Searching crystals that contain copper for a target Fermi velocity

Below, 13 crystals that contain copper are examined one at a time until one has a Fermi velocity within 0.40 ×10⁵ m/s of 10.74 ×10⁵ m/s. Each Fermi velocity is calculated with optB88-vdW in SIESTA.

The table below lists the mean nearest-neighbour distance of each candidate, taken from earlier calculations.

```
candidate          mean nearest-neighbour distance (Å)
AlCu (CsCl type)                                 2.603
ZnCu (CsCl type)                                 2.559
LaCu2 (P6/mmm)                                   2.712
CoNiCu (Imm2)                                    2.484
NiCu (R-3m)                                      2.504
CuCl2 (R-3m)                                     2.458
Cu2Pt (CdI2 type)                                2.578
CuAg (WC type)                                   2.748
Ni2CuSn (Heusler)                                2.604
CuO (P4_2/mmc)                                   1.959
Co2NiCu (P4/mmm)                                 2.463
MgCuPdSn (F-43m)                                 2.801
CoNiCu2 (Cm)                                     2.445
```

Among crystals that contain copper, a larger mean nearest-neighbour distance has mostly gone with a higher Fermi velocity in earlier results. We use this to pick the next candidate.

We start with AlCu. Its Fermi velocity is 9.47 ×10⁵ m/s.

The value lies below the target. The next candidate, LaCu2, has a larger mean nearest-neighbour distance of 2.712 Å and yields 5.40 ×10⁵ m/s.

This did not go as the rule of thumb suggested: LaCu2 is further from the target. The mean nearest-neighbour distance is only part of the picture, so we continue. Since the value falls short of the target, MgCuPdSn was taken next because of its larger mean nearest-neighbour distance of 2.801 Å. The result is 10.89 ×10⁵ m/s.

That matches the target of 10.74 ×10⁵ m/s, so this crystal is the one sought.